Objective: the biaxial strain in the (001) plane at which ScAl2InN4 (I-4) has a density of 4.716 g/cm³, to within 0.005 g/cm³. Method: LDA as implemented in CP2K. Calculations are available only at the following settings: -3, -2, -1 and 0 %.

An initial run at −2 % gives 4.675 g/cm³.

The result so far is too low. Given that stretching a crystal usually lowers its density, −3 % is chosen next and yields 4.715 g/cm³.

This agrees with the target within the tolerance. The search ends after two runs.